The target is a mean nearest-neighbour distance of 2.7806 Å, with a tolerance of 0.0400 Å. There are 9 crystals of three elements to choose from. We calculate them one at a time, with PBEsol in the unnamed plane-wave code.

Before starting, look at the mean atomic mass. The table gives it for all candidates.

| candidate | structure | mean atomic mass (u) |
|---|---|---|
| HfMnGe | P-62m | 102.02 |
| MgFeO2 | P4/mmm | 28.04 |
| ZrSO | P4/nmm | 46.43 |
| MgSiO3 | R3c | 20.08 |
| Pb6TeSe5 | P-6m2 | 147.14 |
| Pd4Si3Ge | R3 | 72.82 |
| Si5GeN8 | I-4 | 23.22 |
| Li5In3O4 | Cm | 36.93 |
| Nb2Al3Cu | P6_3/mmc | 55.05 |

Earlier work on crystals of three elements gives us a hint. If the mean atomic mass is higher, the mean nearest-neighbour distance is mostly larger as well. We follow this hint when choosing.

Let us begin with Li5In3O4. Its mean nearest-neighbour distance is 1.8909 Å.

The value lies below the target. The next candidate should have a higher mean atomic mass. HfMnGe has 102.02 u, and it gives 2.5598 Å.

This result is too low. So we pick a crystal with a higher mean atomic mass. We choose Pb6TeSe5, whose mean atomic mass is 147.14 u. It gives 3.0030 Å.

After three runs, the search has not found the crystal it was looking for. The search rule and the results so far both point to a mean atomic mass between 102.02 u and 147.14 u. We checked the remaining candidates against this range. None of them falls inside it. For comparison, the closest result was 2.5598 Å, for HfMnGe.